Finding the biaxial strain in the (001) plane that gives Ga3AlAs4 (P-43m) a wanted band gap

Using RPBE+D4 in the unnamed plane-wave code, the band gap of Ga3AlAs4 (P-43m) is calculated at several values of the biaxial strain in the (001) plane until it comes to 0.75 eV, within 0.02 eV. Only the following settings can be run: -1.2, 0, +1.2 and +2.4 %.

Run 1 is at +1.2 %. It gives 0.92 eV.

The value is above the target. With a single point the direction is not yet known, so we try 0 % next and get 1.09 eV.

Drawing a straight line through the last two points puts the target near +2.4 %. We run at +2.4 %, the closest setting, and get 0.75 eV.

The result falls within the tolerance. No further runs are needed.